Let us find, among 14 crystals of two elements, one whose maximum zone-centre phonon frequency without LO shift is 176.57 cm⁻¹ within 10.00 cm⁻¹. We calculate the candidates one by one with PW91 in SIESTA 5.4.2. The candidates and their known mean atomic mass are as follows.

```
candidate     structure  mean atomic mass (u)
ZnTe           wurtzite                  96.5
Au5Bi               R32                 199.0
Si2Ge              P3m1                  42.9
MnF2             rutile                  31.0
InSb        zinc blende                 118.3
CuIr             P4/mmm                 127.9
CrSi2          fluorite                  36.1
PtSn          NiAs type                 156.9
Li5Zr2             R-3m                  31.0
RuSi2          fluorite                  52.4
NiCu3        Cu3Au type                  62.3
TaB2             P6/mmm                  67.5
MnFe3              Pmm2                  55.6
Mg2Si      antifluorite                  25.6
```

This trend holds for crystals of two elements in earlier results: a higher mean atomic mass mostly comes with a lower maximum zone-centre phonon frequency without LO shift. It helps us decide which candidate to try.

1. Starting with MnF2, we get 467.47 cm⁻¹.
2. Since the result exceeds the target, the next candidate has a higher mean atomic mass. This is InSb (118.3 u), which gives 169.99 cm⁻¹.

The result is close enough, so the search can stop here with this crystal.